**A search among crystals that contain zinc for a crystal with a given band gap**

The task is to find, among 8 crystals that contain zinc, a crystal with a band gap of 3.050 eV to within 0.100 eV. Each candidate is calculated in turn with revPBE in SIESTA. For each candidate, the formation energy has already been calculated, and these values are collected in the following table.

```
candidate     structure  formation energy (eV/atom)
YZnSiN3              Cc                      -1.056
Ca4ZnO5            I4/m                      -2.595
Zn2CdPb           F-43m                       0.258
TaZn2       cubic Laves                      -0.079
SrTaZnO4           I4mm                      -2.263
ZnS                P3m1                      -0.730
LiZn          CsCl type                      -0.135
Zn2Cd4TeS5         P3m1                      -0.672
```

Earlier results for crystals that contain zinc show that those with a higher formation energy mostly have a smaller band gap, and this guided the choice of candidates. We begin with Zn2Cd4TeS5, which gives 0.442 eV. This is too low, so a crystal with a lower formation energy comes next: Ca4ZnO5, whose formation energy is -2.595 eV/atom. It gives 3.066 eV. This crystal therefore meets the target of 3.050 eV, which completes the search after two runs.